### Finding a target ionisation energy among films that contain sulfur

The goal is an ionisation energy of 6.109 eV, within 0.060 eV. The candidates are 14 films that contain sulfur. We calculate them one after the other with LDA, using CP2K. The structures used here come from an earlier relaxation with PBEsol, which is another method. Earlier calculations give the band gap of each candidate. The table lists them.

| candidate | crystal structure | film | band gap (eV) |
|---|---|---|---|
| Hg5Ge3Sn2S5(11-20) | – | 9 Å, Sn at the surface | 0.490 |
| Al2CS(11-20) | R3m | 6.9 Å | 1.043 |
| Hg5Ge3Pb2S5(11-20) | – | 9 Å, Pb at the surface | 0.512 |
| PbS(11-20) | NiAs type | 12.2 Å | 0.458 |
| Pb5Se2S3(11-20) | R-3m | 8.5 Å | 1.029 |
| MnCdSeS(11-20) | R3m | 3.8 Å | 0.419 |
| Zn5TeSeS3(100) | Imm2 | 5.9 Å | 1.328 |
| InTlS2(11-20) | R-3m | 7.7 Å | 0.828 |
| Sc2SeSO(11-20) | P6_3mc | 7.1 Å | 1.619 |
| Hg5Se2S3(11-20) | R3m | 6.4 Å | 1.059 |
| Zn5Se2S3(100) | C2 | 4.3 Å | 2.047 |
| Zn2SeS(10-10) | P6_3mc | 13.4 Å | 1.464 |
| Ge5Te4S(010) | Cm | 8.2 Å | 0.651 |
| ZnS(110) | zinc blende | 7.6 Å | 2.404 |

Which candidate comes next? For films that contain sulfur, earlier results help. A larger band gap there mostly means a higher ionisation energy.

We start with InTlS2(11-20). Its ionisation energy comes out as 5.657 eV.

This is too low. So we pick a crystal with a larger band gap: Zn5TeSeS3(100), with 1.328 eV. It gives 5.185 eV.

Zn5TeSeS3(100) gives a result further from the target. This contradicts the rule of thumb. Other things besides the band gap matter. We keep searching. Since the result falls short of the target, the next choice is ZnS(110), whose band gap of 2.404 eV is larger. It yields 6.082 eV.

This matches the target of 6.109 eV. The search ends here.